Target: a uniaxial stress of -1.097 GPa for SrHfNi2Sb2 (R3m), within 0.200 GPa. The setting varied is strain along [1-100] under uniaxial stress, and the uniaxial stress is calculated with PBEsol using VASP. Runs are available only at -2, -1, +1 and +2 %.

The first run, at +2 %, gives 2.451 GPa. Current result: too high. It is known that more stretching needs more tensile stress. That points to +1 %, which gives 1.251 GPa.

On a linear estimate the target lies at about -1.0 %. Running at the nearest available setting, -1 %, yields -1.195 GPa. This lies within tolerance of the target of -1.097 GPa, and the search ends after three runs.